Runs with PBEsol in VASP search for the strain along a shortest lattice vector under uniaxial stress that brings the ionisation energy of Sb2S3 (single layer) to 5.368 eV, within 0.004 eV. The available settings are -1.6, -0.8, 0, +0.8 and +1.6 %, and nothing in between can be run.

A first calculation at -0.8 % returns 5.350 eV. Too low so far. With a single point the direction is unknown, so -1.6 % is tried next, giving 5.330 eV.

By a linear estimate, the target lies near -0.08 %. The next run uses the nearest setting, 0 %, and returns 5.370 eV. Close enough to 5.368 eV. The search stops after three runs.

The table gives every run, in order of execution.

| strain (%) | ionisation energy (eV) |
|---|---|
| -0.8 | 5.350 |
| -1.6 | 5.330 |
| 0 | 5.370 |